Search for the biaxial strain in the (0001) plane that gives Ga4TeSe3 (P3m1) a target mean nearest-neighbour distance

Sought: the biaxial strain in the (0001) plane at which the mean nearest-neighbour distance of Ga4TeSe3 (P3m1) reaches 2.4892 Å, within 0.0005 Å. This is answered by calculations with PBE+D3(BJ) in GPAW 26.7.0. The available settings are limited to -0.5, 0, +0.5 and +1 %.

The first run is made at +0.5 %. Result: 2.4952 Å. So far the result is too high. It is known that stretching a crystal usually moves its atoms apart. The next setting was therefore -0.5 %, which gave 2.4890 Å.

The target of 2.4892 Å is met within the tolerance. The search is complete after two runs. Exactly 2.4892 Å would be expected at about -0.468 %, interpolating between runs.